Using VASP 6.6.1 with r2SCAN, we search for the biaxial strain in the (001) plane at which the volume per atom of ZnS (zinc blende) comes to 19.91 Å³ within 0.03 Å³. The calculations are limited to a fixed set of settings, namely -1.2, 0, +1.2 and +2.4 %.

The search begins at 0 %, with a result of 19.57 Å³. It is well established that stretching a crystal usually gives it more volume. With the current value too low, the sensible next choice is +1.2 %, and it yields 19.75 Å³.

A linear estimate through the two most recent results points to about +2.3 %. At +2.4 %, the nearest setting available, we get 19.92 Å³. That is within the tolerance, so the search stops here.

The following table brings together each of the runs described above, kept in their original order.

```
strain (%)  volume per atom (Å³)
0                          19.57
1.2                        19.75
2.4                        19.92
```